# Pressure as a means of setting the mean nearest-neighbour distance of ScAl3 (Cu3Au type)

The question addressed here is what pressure gives ScAl3 (Cu3Au type) a mean nearest-neighbour distance of 2.76 Å, within 0.01 Å. It is answered by a sequence of LDA calculations in CP2K. Calculations are available only at the following settings: 0, 2.5, 5 and 10 GPa.

Starting at 0 GPa, the value obtained is 2.84 Å.

So far the result is too high. It is known that pressure usually brings the atoms closer together. The search therefore moves to 5 GPa, which yields 2.80 Å.

The straight line defined by the last two runs meets the target at approximately 10.0 GPa. The next run is therefore made at 10 GPa, the nearest available setting, giving 2.76 Å.

With this result inside the tolerance, the search is complete after three runs.

A complete list of the runs, arranged in the order in which they were made, is given in the table below.

| pressure (GPa) | mean nearest-neighbour distance (Å) |
|---|---|
| 0 | 2.84 |
| 5 | 2.80 |
| 10 | 2.76 |